For GeO2 (rutile), the basal-plane lattice thermal conductivity at 300 K depends on the biaxial strain in the (001) plane. We look for the setting that gives 36.8 W/(m K), within 0.8 W/(m K), using PBEsol in Quantum ESPRESSO. The available settings are limited to -1.6, -0.8, 0, +0.8 and +1.6 %. Other settings cannot be computed.

Our first run is at 0 %. It yields 32.5 W/(m K).
The result is too low, but one point alone does not show the direction. A second run at -1.6 % gives 39.7 W/(m K).
From the last two points, a straight line predicts the target at roughly -0.96 %. At -0.8 %, the nearest available setting, we get 36.3 W/(m K).
That value is near enough to the target, so we stop after three runs.